# Which share of Sc replaced by Hf gives ScAl2 (cubic Laves) the lattice parameter a we want?

At which share of Sc replaced by Hf does the lattice parameter a of ScAl2 (cubic Laves) reach 7.4791 Å, within 0.0020 Å? I answer this with r2SCAN+D3(BJ) calculations in the unnamed plane-wave code. Runs are available at 0, 6.25, 12.5 and 25 % and at no other setting.

Starting at 6.25 %, I obtain 7.5043 Å.
This is too high, and one run does not tell me which way to go. So I make a second run at 25 %, which gives 7.4781 Å.
The result lies within the tolerance, so I am done after two runs.